# Locating the biaxial strain in the (001) plane at which Ta3NbO10 (Amm2) attains a given band gap

A series of PBEsol calculations in GPAW 26.7.0 was undertaken to establish the biaxial strain in the (001) plane at which the band gap of Ta3NbO10 (Amm2) lies within 0.020 eV of 2.513 eV. Calculations can be carried out only at the following settings: -1.6, -0.8, 0, +0.8 and +1.6 %.

The initial run was made at +0.8 % and produced 2.567 eV.

The value exceeds the target, but from one run it cannot be told which way to go. A second calculation at +1.6 % was carried out for this reason and yielded 2.483 eV.

No setting was found. The settings +0.8 % and +1.6 % are neighbours, and their results enclose the target of 2.513 eV, but each lies outside the tolerance. The result of +1.6 %, 2.483 eV, is the closer one. By linear interpolation, the target corresponds to approximately +1.31 %.